I looked for the biaxial strain in the (001) plane at which the mean nearest-neighbour distance of Zn5CdO6 (Pmm2) reaches 2.0253 Å, within 0.0004 Å, by calculating it with PBE in VASP 6.6.1. Only 0, +0.8, +1.6 and +2.4 % can be used as settings.

At +0.8 %, the first calculation yields 2.0227 Å. I found the value to be too low. As stretching a crystal usually moves its atoms apart, the next setting to try was +2.4 %, and it gave 2.0279 Å. A straight line through the last two runs reaches the target at about +1.60 %. The nearest available setting is +1.6 %, which gives 2.0255 Å. This is within the tolerance of the target, so I stopped the search here.